This section seeks the biaxial strain in the (0001) plane that brings the volume per atom of InAlSb2 (R3m) to 32.658 Å³ within 0.050 Å³, using a series of SCAN calculations in VASP. The set of settings at which calculations were possible is limited to -0.75, 0, +0.75 and +1.5 %.

The first calculation, at 0 %, gives 31.904 Å³. Given that the present result is too low, and given that stretching a crystal usually gives it more volume, the appropriate next setting is +1.5 %. It gives 32.638 Å³. Since this agrees with the target of 32.658 Å³ to within the tolerance, the search concludes after two runs.